### Screening crystals of four elements for a target formation energy

Which of 12 crystals of four elements has a formation energy of -1.1501 eV/atom, within 0.1000 eV/atom? We calculated the formation energy with PBEsol in the unnamed plane-wave code, one candidate at a time.

For each candidate, the volume per atom is already available from earlier calculations and is given in the table below.

| candidate | volume per atom (Å³) |
|---|---|
| Ta2Ge2SnC (I-4m2) | 21.3 |
| LiAl3Ag2Te6 (P31m) | 26.1 |
| ZrHf3Mo2N6 (R3) | 11.1 |
| Ba3TaNbO8 (R3m) | 17.0 |
| Ba2CaWO6 (I4/m) | 14.5 |
| Cu2AuPdSn2 (P4/nmm) | 17.0 |
| TaSn2BiO6 (P4/mmm) | 14.8 |
| Y2InCu3O6 (C2/m) | 14.6 |
| LaLuGa2O6 (I-42m) | 11.1 |
| SnGeSiC (Cm) | 17.7 |
| Zr2HfAlN (Cmcm) | 16.9 |
| LaCeAl2Sn2 (P-6m2) | 25.1 |

Earlier results establish a tendency within crystals of four elements: those with a larger volume per atom mostly have a higher formation energy. The candidates were chosen with this in mind.

For Cu2AuPdSn2, the first candidate, the calculation yields -0.2014 eV/atom. With the value above the target, the search moved to Ba2CaWO6, a crystal with a smaller volume per atom (14.5 Å³), which gives -2.9024 eV/atom. Fitting a straight line to the last two points, the target corresponds to a volume per atom near 16.1 Å³. Zr2HfAlN, at 16.9 Å³, is the nearest candidate left and yields -1.0542 eV/atom. With the tolerance met, this crystal is identified as the one sought.